The aim is to identify, among 10 crystals of space group P-3m1, a crystal whose maximum zone-centre phonon frequency without LO shift is 204.5 cm⁻¹ within 20.0 cm⁻¹. Calculations with PET-OMAD-S in UPET are performed on one candidate at a time. Previous calculations have established the volume per atom of each candidate, and these values are summarized in the table.

```
candidate  volume per atom (Å³)
CaZn2P2                   18.50
Hg3SeS2                   21.05
Hf2VN3                    10.42
Hf2TiN3                   10.71
SnPb2Te2S                 29.97
CdPb2S3                   23.56
Pb3SeS2                   26.61
Hg3Te2Se                  25.60
CaPb2Bi2                  34.55
Nb4V2C3                   12.76
```

For crystals of space group P-3m1, the maximum zone-centre phonon frequency without LO shift has been found in most cases to decrease as the volume per atom increases, which informs the selection of the next candidate.

For CaZn2P2, the first candidate, the maximum zone-centre phonon frequency without LO shift is found to be 290.7 cm⁻¹. Because this value is above the target, the next calculation concerns Hg3SeS2, whose volume per atom is larger, at 21.05 Å³. It returns 215.4 cm⁻¹. Accordingly, this is the crystal sought, and no further candidates need to be examined.